Which of 9 crystals that contain bismuth has a formation energy of −0.912 eV/atom, within 0.100 eV/atom? Each candidate is calculated in turn. The calculations use PBEsol in SIESTA 5.4.2. The mean atomic mass needs no calculation here. The known values are listed below.

```
candidate  structure  mean atomic mass (u)
AlTl5Bi6      I4/mmm                191.90
ScBi       rock salt                126.97
CsRbBi2F8       P2/m                 65.69
Ti3Nb3Bi2        R32                105.03
Sr2TaBiO6       I4/m                 66.12
GaInBiSb         R3m                128.82
Ca2TaBiO6       I4/m                 56.61
KNaNbBiO6       Pmmm                 46.00
KNb2BiO6       I-42m                 52.99
```

Earlier results for crystals that contain bismuth show a trend. Those with a higher mean atomic mass mostly have a higher formation energy. This guides the choice. The rule applies only to crystals that contain bismuth.

The search starts with GaInBiSb. The result is 0.005 eV/atom.

That is too high. The next candidate has a lower mean atomic mass. It is Ti3Nb3Bi2, with a mean atomic mass of 105.03 u. It gives −0.073 eV/atom.

The result is above the target. So a crystal with a lower mean atomic mass comes next: Sr2TaBiO6, at 66.12 u. It yields −2.705 eV/atom.

No crystal was found. By the guiding rule, the mean atomic mass should lie between 66.12 u and 105.03 u. None of the remaining candidates has a mean atomic mass in that window. The nearest value was −0.073 eV/atom, for Ti3Nb3Bi2. The target was −0.912 eV/atom.